**Finding the thickness of a film with (11-20) faces that gives ScV2BrN2 (P-6m2) a target surface energy**

Using PBE in Quantum ESPRESSO, we looked for the thickness of a film with (11-20) faces at which the surface energy of ScV2BrN2 (P-6m2) equals 0.484 J/m² to within 0.009 J/m². Because runs can only be done at 4.7, 6.2, 7.8 and 9.4 Å, the question has to be settled at one of these settings.

The search begins at 4.7 Å, where the value is 0.653 J/m².

The first run used the setting at the very end of the range, and its result came out too high. That leaves only the settings on one side of it, so the next run used 6.2 Å, which gave 0.605 J/m².

The change was in the right direction but not large enough, so the next run at 9.4 Å goes further and gives 0.482 J/m².

With that, the result sits within the tolerance of the target, and the search closes after three runs.